Target: a density of 15.483 g/cm³ for Ta2W3C2N3 (P3m1), within 0.020 g/cm³, reached by adjusting the biaxial strain in the (0001) plane. Each run is a PET-OMAD-S calculation in UPET 0.3.1. The available settings are limited to -0.5, 0, +0.5 and +1 %.

The search begins at 0 %, which gives 15.608 g/cm³. The value so far is too high. Since stretching a crystal usually lowers its density, +0.5 % was run next. It gave 15.495 g/cm³. This result lies within the tolerance, so no further runs are needed. Total: two runs.